My goal was a minimum direct gap of 3.67 eV for BP (zinc blende), within 0.01 eV, by adjusting the isotropic strain. I did the calculations in the unnamed plane-wave code at the r2SCAN level. Of all the settings, only -3, -2.5, -2, -1.5, -1, -0.5 and 0 % are open to me for runs.

Starting at -2.5 %, I got a value of 3.73 eV. That is too high, and from one run I couldn't tell which way to go, so I tried -1.5 % next. It gave 3.67 eV. This is close enough to 3.67 eV, and the search ended with that run.